The aim is to find the biaxial strain in the (10-10) plane at which CdSnO3 (R-3) has a volume per atom of 13.54 Å³, to within 0.02 Å³. Calculations were carried out with MACE-MPA-0+D3(BJ) in MACE 0.3.16. The available settings are limited to 0, +1, +2 and +3 %.

The value obtained at +3 %, the starting point, is 13.69 Å³. So far the value is too high. It is known that stretching a crystal usually gives it more volume. The search therefore continues with +1 %, and the result is 13.38 Å³.

Fitting a straight line to the two most recent points suggests about +2.0 %. The closest setting that can be used is +2 %, where the result is 13.53 Å³. The tolerance is satisfied with this run, which concludes the search after three runs.